The aim is the biaxial strain in the (001) plane giving LiScTeS (Pmm2) a maximum zone-centre phonon frequency without LO shift of 407 cm⁻¹, within 2 cm⁻¹, found by PBEsol calculations in VASP 6.6.1. The computed data cover only the settings -3, -2, -1 and 0 %.

The first run, at -2 %, gives 430 cm⁻¹.

The value is too high, and one run does not show which way to go, so -1 % is tried next: 419 cm⁻¹.

A straight line through the last two runs reaches the target at about +0.1 %, and the nearest available setting, 0 %, gives 406 cm⁻¹.

As this lies within the tolerance, no further runs are needed. The search took three runs.